Using PBEsol in FLEUR MaX-R8.1, we looked for the biaxial strain in the (11-20) plane at which the band gap of La2SO2 (P-3m1) equals 2.926 eV to within 0.020 eV. The settings open to us are -1.2, 0, +1.2 and +2.4 %, and no runs are possible in between.

The first run, at 0 %, gives 2.968 eV. Because the result is too high and the trend is not yet known, a second calculation follows at +1.2 %, with 2.878 eV. We have to stop here without a match. The settings 0 % and +1.2 % sit next to each other, and their results bracket the target of 2.926 eV, but both miss it by more than the tolerance allows. The better one is 0 %, at 2.968 eV, and a straight line between them crosses the target near +0.6 %.